The aim is a maximum zone-centre phonon frequency without LO shift of 539.61 cm⁻¹ for MgZnO2 (R3m), within 1.00 cm⁻¹, and the setting to vary is the biaxial strain in the (0001) plane. Each run is a PBEsol calculation in VASP 6.6.1. Keep in mind that the only settings I am able to compute are -1.6, -0.8, 0, +0.8 and +1.6 %.

My first calculation is at -0.8 %. It gives 548.61 cm⁻¹. The value is too high. With only one run I cannot yet tell in which direction to move, so I make a second run at -1.6 %, which gives 555.83 cm⁻¹. A linear estimate based on the last two runs points to about +0.20 %. At 0 %, the nearest available setting, the result is 542.05 cm⁻¹. The last step went the right way but not far enough, so I go on to +0.8 %. This gives 536.13 cm⁻¹. The search stops here without success. The results for 0 % and +0.8 % enclose 539.61 cm⁻¹, but both fall outside the tolerance. Of the two, 0 % comes closest with 542.05 cm⁻¹. A linear estimate between them gives about +0.33 %.